# CuPt (R-3m): setting Drude plasma energy by pressure

Target for CuPt (R-3m): Drude plasma energy of 7.149 eV, tolerance 0.010 eV. The setting varied is pressure. Calculations use PBEsol in VASP 6.6.1. We can compute at 0, 3, 6, 9 and 12 GPa, and at no setting in between.

At 9 GPa the result is 7.280 eV.

Above target. One run does not show which way to go, so 3 GPa is tried next: 7.153 eV. The target is met within tolerance after two runs. No further runs.